## Adjusting the biaxial strain in the (001) plane to reach a target electronic permittivity in Rb2BrCl (P4/mmm)

The task is to find the biaxial strain in the (001) plane at which Rb2BrCl (P4/mmm) has an electronic permittivity of 2.72, within 0.01. For this, calculations are made with PBEsol in VASP 6.6.1. The crystal structures used here had been relaxed beforehand with a different method, PBE. Calculations can be run only at the following settings: -1.5, 0, +1.5 and +3 %.

A value of 2.79 is found in the first run, which is made at -1.5 %.

The first run was made at an end of the range, and the value obtained was too high. Only the settings on one side therefore remain, so +1.5 % is tried next. It gives 2.72.

This is within the tolerance, so the search is complete.